The share of Sb replaced by Bi required for a target band gap in Li3Sb (Fm-3m)

A series of PBEsol calculations with VASP 6.6.1 was used to identify the share of Sb replaced by Bi at which the band gap of Li3Sb (Fm-3m) comes to 0.384 eV, within 0.020 eV. Calculations are available only at the following settings: 0, 33.3, 66.7 and 100 %.

We began at 66.7 %, which yields 0.480 eV. As the result lies above the target and a single run does not indicate which way to proceed, we tried 0 %, which gives 0.708 eV. A straight line through the last two runs reaches the target at about 95 %. The nearest available setting, 100 %, gives 0.398 eV. This agrees with the target of 0.384 eV within the tolerance, and the search ends after three runs.